### Looking for the shear strain between [11-20] and [1-100] that gives FeRhGe (P-62m) the wanted mean nearest-neighbour distance

This search looks for the shear strain between [11-20] and [1-100] that brings the mean nearest-neighbour distance of FeRhGe (P-62m) to 2.441 Å (tolerance 0.001 Å). Calculations use PBEsol in GPAW. The available settings are limited to 0, +2.25, +4.5 and +6.75 %, and the answer must be sought among these.

The first run, at +4.5 %, gives 2.450 Å.

Too high so far. To see which direction helps, a second run at +6.75 %: 2.441 Å.

Close enough to 2.441 Å, so we're done.